SiO2 (P6_222): pressure required for a specified shortest interatomic distance

The shortest interatomic distance of SiO2 (P6_222) depends on the pressure, and PBE runs in the unnamed plane-wave code are used to find where it reaches 1.626 Å, within 0.001 Å. Only the settings -1, 0, 0.9, 2.1 and 22.5 GPa are supported for runs.

At 2.1 GPa, the first run yields 1.617 Å. It is known that pressure usually brings the atoms closer together. As the value so far is too low, 0.9 GPa is the appropriate next setting. It yields 1.620 Å. A straight line through the last two runs reaches the target at about -1.50 GPa. The nearest available setting is -1 GPa, which gives 1.626 Å. The target of 1.626 Å is met within the tolerance after three runs.